The question was at which thickness of a film with (11-20) faces the mean nearest-neighbour distance of Cs2O (R-3m) would be 2.6269 Å, with a tolerance of 0.0030 Å. It was answered by runs with PBEsol in GPAW. The available settings were limited to 4.1, 6.2, 8.2 and 10.3 Å, and no runs were made at other values.

The first run, at 4.1 Å, gave 2.6143 Å. The first run, at an extreme setting, had fallen short of the target. With only one direction open, 6.2 Å came next. Its result was 2.6167 Å. Since the previous step had not gone far enough, the next run went on to 8.2 Å. It gave 2.6255 Å. This met the tolerance, and the search stopped after three runs.